There are 14 crystals that contain antimony to choose from. We want a band gap of 1.06 eV, with a tolerance of 0.05 eV. VASP computes one candidate at a time with r2SCAN.

The formation energies below are taken from earlier calculations, one per candidate.

```
candidate            formation energy (eV/atom)
Hf2AlPt2Sb (I-42d)                        −1.14
AlGaInSb3 (Pm)                            −0.23
CaFeSbF (P4/nmm)                          −1.78
Ga3InSb4 (P3m1)                           −0.20
Al2Ga3InSb4As2 (C2)                        0.06
GeSb2Te4 (R-3m)                            0.04
Al2Ga2SbAs3 (Pm)                          −0.45
K3SbBr6 (Fm-3m)                           −1.50
AlGa2InSbAs3 (R3m)                        −0.35
Cu2HgSbS4 (I-42m)                         −0.22
Sr2MgCd3Bi2Sb2 (Cm)                       −0.64
AlGa5SbAs5 (P2)                           −0.43
Pb2SbBr (P3m1)                            −0.45
Al2GaBSb4 (Cm)                             0.00
```

We limit the rule to crystals that contain antimony. For these, earlier results show that a higher formation energy mostly means a smaller band gap. The next candidate is chosen accordingly.

Al2Ga3InSb4As2 is calculated first. Its band gap is 0.00 eV.

The result lies below the target. So we move to a lower formation energy. Sr2MgCd3Bi2Sb2, with −0.64 eV/atom, gives 0.35 eV.

This is too low. So a crystal with a lower formation energy comes next. That is Hf2AlPt2Sb, with a formation energy of −1.14 eV/atom. It gives 1.15 eV.

Result: no crystal found. According to the rule that guided the search, the formation energy should fall between −1.14 eV/atom and −0.64 eV/atom. The untried candidates all lie outside this range. The nearest value came from Hf2AlPt2Sb, with 1.15 eV. In total, three runs were made.